## Looking through crystals of space group Pmm2 for the required Debye temperature

This search covers 9 crystals of space group Pmm2. The target is a Debye temperature of 698 K, with a tolerance of 10 K, and I calculate the candidates singly with PET-OMat-S in UPET.

Earlier calculations already provide the volume per atom of each candidate. I list these values here.

```
candidate     volume per atom (Å³)
TaVN2                        9.849
NiCu2Ag3Sn2                 16.717
Al4SbAs2P                   24.363
Al8Co3Cu3Rh2                12.718
TaGaCd2P4                   24.054
MnFe2Co7Pt2                 12.010
TaCo2Ni                     12.493
ZnFeNiAg                    13.644
MgMnTeSe                    29.519
```

I used a trend from earlier results for crystals of space group Pmm2. Those with a larger volume per atom mostly have a lower Debye temperature.

The first calculation, for TaCo2Ni, gives 365 K. Since the result is too low, I moved to TaVN2, whose volume per atom is smaller at 9.849 Å³. The result is 694 K. This crystal is the one that matches the target of 698 K, so the search is complete.